## Screening crystals that contain gallium by Young's modulus

Among 13 crystals that contain gallium, I looked for one with a Young's modulus of 127 GPa to within 6 GPa, running MACE-MPA-0 in MACE on one candidate after the other. Earlier calculations already provide the volume per atom of all candidates:

```
candidate      structure  volume per atom (Å³)
Al3GaIn2N6            Cm                 12.40
Ga6As4PN              Pm                 20.97
Ga2Pt       antifluorite                 18.07
AlGa7Pt4           P-43m                 17.98
AlGa8Ni6             R-3                 14.14
GaIr           CsCl type                 14.21
Ga2CoNi             P4mm                 12.21
YGaN2                 Cm                 14.77
ScGaBi2O6            R-3                 13.39
Ba2NbGaO6         P4/mmm                 13.87
Ga2B3P5             Imm2                 14.61
Al2GaBiO6             R3                 10.55
GaAuSe2              R3m                 27.43
```

In earlier results for crystals that contain gallium, the volume per atom and the Young's modulus mostly move in opposite directions. A larger volume per atom therefore points to a lower Young's modulus, and that guides the choice.

I started with GaAuSe2 and got a Young's modulus of 22 GPa.

Too low. The next candidate is Ga6As4PN, whose volume per atom is smaller at 20.97 Å³, and it gives 88 GPa.

From the last two results, the linear estimate is a volume per atom of about 17.15 Å³. Among those left, AlGa7Pt4 is nearest with 17.98 Å³. It gives 51 GPa.

This run on AlGa7Pt4 did not follow the expected trend, so the volume per atom is not the only thing that counts. The search continues. Since the value falls short, a candidate with a smaller volume per atom comes next. That is Al3GaIn2N6 (12.40 Å³), which gives 222 GPa.

The straight line through the two most recent results crosses the target at a volume per atom of about 15.50 Å³. YGaN2, at 14.77 Å³, is the closest candidate left and gives 96 GPa.

A straight line through the last two results puts the target at a volume per atom of about 14.19 Å³. Of the remaining candidates, GaIr comes closest with 14.21 Å³, and it gives 129 GPa.

That is within the tolerance, so this crystal is the one being looked for.